Among 11 sheets that contain sulfur, one with an electron affinity within 0.080 eV of 5.346 eV is sought. Calculations with r2SCAN in VASP are run for one candidate at a time. Each candidate's band gap comes from earlier calculations and is shown in the following table.

```
candidate   band gap (eV)
GeSn2S6               1.6
Pt2SnSe4S2            1.9
W2SeS3                1.8
Bi2S2O                2.3
VSeS                  0.6
ZrHfTeSe2S            0.4
Ge2Bi2S5              0.9
In2Ge2S5              0.8
Zr2HfS6               1.6
ZrHfPtS6              1.7
Pb8SeS7               2.0
```

Earlier results for sheets that contain sulfur show that those with a larger band gap mostly have a smaller electron affinity. This guides the choice of candidates. For Zr2HfS6, the first candidate, the result is 5.179 eV. Since the value is below the target, a candidate with a smaller band gap is chosen: Ge2Bi2S5, at 0.9 eV. Its result is 4.999 eV. The result for Ge2Bi2S5 moved away from the target, against the rule of thumb, so band gap is not all that counts. The search goes on. Since the value is below the target, a candidate with a smaller band gap is chosen: In2Ge2S5, at 0.8 eV. Its result is 5.279 eV. This crystal is the one that was looked for, found after three runs.